# GaIn3Se3S (single layer): finding the biaxial strain in its plane that gives a wanted electron affinity

The aim here is to find the biaxial strain in its plane at which GaIn3Se3S (single layer) has an electron affinity of 4.64 eV, to within 0.02 eV. The runs were done with LDA in GPAW. Bear in mind that we can only look at -1.2, 0, +1.2 and +2.4 %, since those are the settings for which runs can be done here.

Starting from 0 %, the first result is 4.47 eV. This falls short of the target, but a single run cannot tell which way to go. A second run at +2.4 % gives 4.80 eV. A straight line through the last two runs reaches the target at about +1.2 %. The nearest available setting is +1.2 %, which gives 4.64 eV. The search is finished: the result lies within the tolerance, reached in three runs.

The following table gathers the runs described above, listed in the sequence in which they were made.

| strain (%) | electron affinity (eV) |
|---|---|
| 0 | 4.47 |
| 2.4 | 4.80 |
| 1.2 | 4.64 |